Question: which of 11 crystals of space group R3m has a minimum direct gap of 1.92 eV, within 0.10 eV? Method: HSE06@PBE in GPAW, one candidate per run. All calculations start from structures that had been relaxed with PBEsol. The table below gives the known mean atomic mass of every candidate.

| candidate | mean atomic mass (u) |
|---|---|
| CdAl2O4 | 32.91 |
| CsGeCl3 | 62.38 |
| Si3Ge | 39.22 |
| MgSiN2 | 20.10 |
| CaZnO2 | 34.36 |
| NaInPI | 73.92 |
| NaAgCl2 | 50.44 |
| MgHgTeSe | 107.87 |
| Al2CS | 24.51 |
| Li3AgPCl | 32.52 |
| GePbTeSe | 121.60 |

Within crystals of space group R3m, the minimum direct gap is mostly smaller where the mean atomic mass is higher. Earlier results show this trend. It guides which candidate comes next.

First candidate: CdAl2O4, with a minimum direct gap of 4.32 eV.

The result is above the target. The next candidate should have a higher mean atomic mass. MgHgTeSe, at 107.87 u, gives 1.02 eV.

Below the target. The search turns to NaInPI, whose mean atomic mass is 73.92 u, a lower value. Its result is 1.89 eV.

That is close enough to 1.92 eV. This crystal is the one looked for.